The question for Ga4SbAsP2 (I-4) is at which biaxial strain in the (110) plane its density reaches 4.91 g/cm³, within 0.01 g/cm³. We answer it with PET-MAD-S 1.6+D3(BJ) calculations in UPET 0.3.1. We cannot choose the setting freely, because runs are possible only at -0.8, 0, +0.8 and +1.6 %.

We start at 0 % and obtain 4.98 g/cm³. As stretching a crystal usually lowers its density, and the present value is too high, the search moves towards +1.6 %. With this setting we obtain 4.86 g/cm³.

Drawing a straight line through the last two results, we expect the target near +0.93 %. We run the closest available setting, +0.8 %, and obtain 4.91 g/cm³. This is within the tolerance of the target, so the search ends here.